This section looks for a band gap of 4.8 eV, within 0.1 eV, among 12 crystals that contain germanium. We compute the band gap of each candidate separately, with mBJ in VASP. All structures were first relaxed with PBEsol. The calculations here used those structures.

The table below gives the known mean atomic mass of each candidate.

```
candidate   structure  mean atomic mass (u)
ZrGeO4           Cmmm                 37.98
TiSiGeN4           Cm                 29.23
ZrHfGeSnO8         Pm                 49.09
SiGe4SnN8          Pm                 39.24
CdCuGeO4       Pmc2_1                 44.65
MgGeO3            R-3                 28.99
SiGeO4         P2_1/c                 27.45
MgAg2GeS4        Ama2                 55.11
Ge5SnN8            Pm                 42.42
SiGeSn2O8        Pmmm                 38.84
ZrGeO4         I4_1/a                 37.98
SiGeO4         I4_1md                 27.45
```

Earlier results for crystals that contain germanium show that those with a higher mean atomic mass mostly have a smaller band gap. This guides the choice of candidate. For TiSiGeN4, the first candidate, the band gap is 0.9 eV. The value falls short of the target. A lower mean atomic mass is called for. SiGeO4 (P2_1/c) has 27.45 u and gives 4.7 eV. This is the crystal that was looked for. The search took two runs.